In this exercise we ask at which biaxial strain in the (10-10) plane the maximum zone-centre phonon frequency without LO shift of Al5GaN6 (P31m) reaches 751 cm⁻¹, within 2 cm⁻¹. We answer the question with LDA calculations in VASP 6.6.1. For this task, the runs have been set up at -1, 0, +1 and +2 % and at no other settings.

Our first run is at +2 %, and it comes out at 711 cm⁻¹. Run one took an extreme setting and fell short. Settings on one side are all that is left. Trying +1 % gives 725 cm⁻¹.

A linear estimate from the last two runs puts the target at roughly -0.9 %. The nearest setting available is -1 %, which gives 752 cm⁻¹. The result is within the accepted tolerance, so we can stop.